This search uses PBEsol in VASP to find out at which pressure the lattice parameter b of TaNb2VO10 (Cm) comes to 7.22 Å, within 0.01 Å. For this, the options are 0, 2, 4, 6 and 8 GPa, with nothing outside that list.

We start at 0 GPa, which gives 7.50 Å. The current value is too high. It is known that pressure usually shortens the lattice parameters, so 4 GPa is the sensible next setting. It gives 7.41 Å. That moved in the right direction, though not far enough. Going on to 8 GPa gives 7.22 Å. This is close enough to 7.22 Å, and the search ends.